At which biaxial strain in the (001) plane does YZr2Al3Ni3 (Imm2) reach a strain normal to the plane of -1.2 %, to within 0.2 %? This is settled by MACE-MPA-0 calculations run in MACE 0.3.16. Only -2.4, -1.2, +1.2 and +2.4 % are available as settings for the runs.

The search starts at +2.4 %, which gives -2.3 %.

Current result is too low, and a crystal that is stretched in a plane usually gets thinner across it. That points to +1.2 %, which comes out at -1.1 %.

That is within tolerance, so the search stops here.

An exact -1.2 % would lie at roughly +1.30 %, by interpolation between the runs.